We used Quantum ESPRESSO with PBEsol to work out which pressure gave ReB2 (P6_3/mmc) a volume per atom of 8.941 Å³, allowing 0.007 Å³ either way. Only the settings 0, 1.5, 3 and 6 GPa are admissible for the calculations.

Our first try was at 0 GPa, which came out at 8.980 Å³.

Since pressure lowers the volume per atom, and our value was too high, we went to 3 GPa next. It came out at 8.905 Å³.

We drew a straight line through the last two points, which hit the target near 1.6 GPa. We ran at 1.5 GPa, the closest setting we had, and got 8.942 Å³.

This was close enough to 8.941 Å³, so no further runs were needed.